**The bulk modulus across crystals that contain strontium and the search for a target value**

We ask which of 11 crystals that contain strontium has a bulk modulus of 58 GPa, within 5 GPa, and calculate the bulk modulus one candidate at a time with MACE-MPA-0 in MACE 0.3.16. Previous calculations supply the mean nearest-neighbour distance for each candidate, listed here.

```
candidate            mean nearest-neighbour distance (Å)
BaSrAl8 (C2/m)                                      2.83
SrEuTi2O6 (P4/mmm)                                  2.13
Sr2TiReO6 (Fm-3m)                                   2.15
Ba2SrHf3O9 (P-3m1)                                  2.26
Sr3Ta2SnO9 (P4/mmm)                                 2.20
Sr4ScNbS8 (C2/m)                                    2.61
BaSr2Ta3O9 (P4/mmm)                                 2.20
Sr3VMoO7 (I4mm)                                     2.12
SrCaCd4Sb4 (C2/m)                                   2.99
Sr6GeSnO2 (Imm2)                                    2.71
Sr2RuPbO6 (P4/mmm)                                  2.19
```

The search draws on earlier results for crystals that contain strontium, in which the bulk modulus is mostly lower where the mean nearest-neighbour distance is larger. The first candidate is Sr3VMoO7, and its bulk modulus comes out as 132 GPa. Too high. The next candidate, Sr4ScNbS8, has a larger mean nearest-neighbour distance (2.61 Å) and yields 55 GPa. This crystal meets 58 GPa, and the search concludes.